A target band gap among crystals of space group P-6m2

Which of 13 crystals of space group P-6m2 has a band gap of 2.271 eV, within 0.100 eV? The band gap is calculated with HSE06 in VASP, one candidate at a time. The structures used here are r2SCAN+D3(BJ) relaxations. Candidates with their known mean atomic mass:

```
candidate  mean atomic mass (u)
HfWTe2Se2                   129
ZnGa2SiO6                    33
In2SeS                       85
AlB3N4                       14
WMoTe2Se2                   115
Al2TeSe                      65
Al2GaB3N6                    20
WSeS                         98
Al3B5N8                      15
In2TeSe                     109
ZnSnTeSe                     98
Al2InB3N6                    24
Ga2TeSe                      87
```

Earlier results for crystals of space group P-6m2 suggest that a higher mean atomic mass usually comes with a smaller band gap. The search uses this.

1. First: WSeS. Result: 1.204 eV.
2. Below the target. Al2TeSe has a lower mean atomic mass, 65 u, and gives 1.525 eV.
3. That is too low, so the next candidate has a lower mean atomic mass: Al2InB3N6, at 24 u. It gives 0.000 eV.
4. The result for Al2InB3N6 moved away from the target, against the rule of thumb. So the mean atomic mass is not all that counts. The search continues. Since the value is too low, AlB3N4 is tried next for its lower mean atomic mass of 14 u. It gives 3.840 eV.
5. A straight line through the last two results puts the target at a mean atomic mass of about 18 u. Al2GaB3N6 comes nearest among those left, at 20 u, and gives 2.227 eV.

A match. Search finished after five runs.